Aim: find the share of Zn replaced by Hg at which ZnSe (wurtzite) has a lattice parameter b of 6.89 Å (tolerance 0.03 Å). Method: PBEsol, run in the unnamed code. Only 0, 25, 50, 75 and 100 % can be run, and nothing else is available.

The first calculation, at 100 %, comes out at 7.51 Å.

An end setting was used first and its value is too high. Only one side is left to search, and 75 % comes next, with 7.34 Å.

The last two runs, joined by a straight line, meet the target at roughly 9 %. Using 0 %, the nearest available, gives 6.88 Å.

That meets the target of 6.89 Å within tolerance. No further runs needed.

All runs described above are listed below in the order in which they were made.

| share replaced (%) | b (Å) |
|---|---|
| 100 | 7.51 |
| 75 | 7.34 |
| 0 | 6.88 |